**Progress on adjusting biaxial strain in the (0001) plane to bring the minimum direct gap of WMo3Se8 (P-6m2) to a target value**

For WMo3Se8 (P-6m2), the task is to tune the biaxial strain in the (0001) plane until the minimum direct gap is 2.614 eV, within 0.008 eV. Each setting is calculated with PBE0@PBE in GPAW 26.7.0. We did not relax the structures with the same method. They had been relaxed with rev-vdW-DF2 before these calculations. The setup allows runs at 0, +0.5, +1 and +1.5 % only, and nothing in between.

The search begins at +0.5 %, with a result of 2.561 eV. The result falls short of the target, but one run alone cannot show which way to move. We therefore ran 0 %, which gives 2.617 eV.

That result falls inside the tolerance, and the search ends after two runs. If we interpolate between the runs, the setting for exactly 2.614 eV comes out near +0.027 %.